Calculations with EAM in LAMMPS determine at which biaxial strain in the (001) plane the in-plane stress of FeNi3 (I4/mmm) reaches -13.106 GPa within 1.000 GPa. Runs exist for -2.4, -1.2, +1.2 and +2.4 % and for no other setting.

The calculation at +1.2 % comes first and gives 3.945 GPa. -1.2 % is chosen next because the value is too high and more stretching needs more tensile stress. It gives -5.754 GPa. A linear estimate from the last two runs puts the target at about -3.0 %. The nearest setting available is -2.4 %, which gives -13.036 GPa. The result matches the target of -13.106 GPa within tolerance, and no further runs are needed.